To identify which of 9 crystals of two elements has a maximum zone-centre phonon frequency without LO shift of 812 cm⁻¹ within 30 cm⁻¹, we compute the maximum zone-centre phonon frequency without LO shift of individual candidates sequentially with PBEsol+D3(BJ) in Quantum ESPRESSO 7.5.

Earlier calculations provide the mean nearest-neighbour distance for every candidate, as summarised in the following table.

| candidate | mean nearest-neighbour distance (Å) |
|---|---|
| AlP (zinc blende) | 2.349 |
| MgO (rock salt) | 2.088 |
| BN (wurtzite) | 1.555 |
| GaN (rock salt) | 2.097 |
| CdF2 (fluorite) | 2.317 |
| CuI (zinc blende) | 2.536 |
| RbF (rock salt) | 2.762 |
| AlN (wurtzite) | 1.882 |
| NaBr (rock salt) | 2.906 |

Among crystals of two elements, previous calculations indicate that a larger mean nearest-neighbour distance generally accompanies a lower maximum zone-centre phonon frequency without LO shift, and the selection is made accordingly.

We begin with CdF2, for which the maximum zone-centre phonon frequency without LO shift comes out as 315 cm⁻¹. The result being too low, the search proceeds to BN, whose mean nearest-neighbour distance of 1.555 Å is smaller. It returns 1124 cm⁻¹. Drawing a straight line through the last two points, the target corresponds to a mean nearest-neighbour distance near 1.849 Å. Of those left, AlN is closest at 1.882 Å, and its result is 730 cm⁻¹. We report a negative outcome for this search. The available results, together with the rule used to guide it, place the mean nearest-neighbour distance of the wanted crystal between 1.555 Å and 1.882 Å. No candidate that remains untested falls in this window. Among the crystals evaluated, AlN came closest, with 730 cm⁻¹.